Take 10 crystals that contain phosphorus. We're looking for a density of 4.03 g/cm³, to within 0.20 g/cm³. We compute one candidate at a time, with PET-MAD-S 1.6 in UPET. First, the mean atomic mass. We already have it for all of them:

\begin{tabular}{lr}
\hline
candidate & mean atomic mass (u) \\
\hline
Ga2PN (Cm) & 46.11 \\
AlGa2P2N (Imm2) & 40.40 \\
In3TlAs3P (Amm2) & 100.57 \\
TaNb2P3 (I4/mmm) & 76.61 \\
Ga5As3P2 (I-4m2) & 63.53 \\
Al3GaIn2P6 (Cm) & 47.18 \\
Ga5AsP2N2 (R3m) & 51.35 \\
Al4AsP3 (P-43m) & 34.47 \\
B2SbP (P-4m2) & 43.59 \\
Au2PbP2 (Cmcm) & 132.62 \\
\hline
\end{tabular}

We look at earlier results for crystals that contain phosphorus. Those with a higher mean atomic mass mostly show a higher density. So we choose with that in mind.

First candidate: Ga2PN. Result: 4.97 g/cm³. The value is too high, so we move to a lower mean atomic mass. We take Al4AsP3 (34.47 u) and get 2.71 g/cm³. A linear estimate from the last two results says: mean atomic mass near 41.27 u. The nearest candidate left is AlGa2P2N, with 40.40 u. Result: 4.02 g/cm³. That matches 4.03 g/cm³. This is the one. It took three runs.